Which of the crystals that contain sulfur comes closest to the target band gap

We have been working through 9 crystals that contain sulfur to find one with a band gap of 3.367 eV, within 0.100 eV, by calculating the band gap of each candidate in turn with G0W0@PBE in VASP. All calculations start from structures that had previously been relaxed with PBEsol. The table below gives the mean atomic mass of each candidate, which was known before the search began.

\begin{tabular}{lrr}
\hline
candidate & structure & mean atomic mass (u) \\
\hline
LiHS & Ama2 & 13.34 \\
CdSiCS & P3m1 & 46.14 \\
SiS2 & I-42d & 30.74 \\
LiSbS2 & R-3m & 48.21 \\
BaPbS2 & R-3m & 102.16 \\
SrHfS3 & cubic perovskite & 72.46 \\
GaInS3 & R3c & 56.14 \\
Mg2TeS & P3m1 & 52.07 \\
Na3SbS4 & I-43m & 39.87 \\
\hline
\end{tabular}

For crystals that contain sulfur, previous results indicate that the band gap tends to be smaller where the mean atomic mass is higher, and the choice of the next candidate followed this trend. For BaPbS2, the first candidate, the band gap turned out to be 2.476 eV. As that fell short of the target, SrHfS3 followed, a crystal with a lower mean atomic mass (72.46 u), and it gave 1.087 eV. With SrHfS3, the result moved away from the target instead of toward it, a reminder that the mean atomic mass does not decide everything. The search continued. Since the value lay below the target, the next candidate was Na3SbS4, which has a lower mean atomic mass of 39.87 u, and its calculation returned 3.388 eV. The search therefore stopped with this crystal as the one being looked for.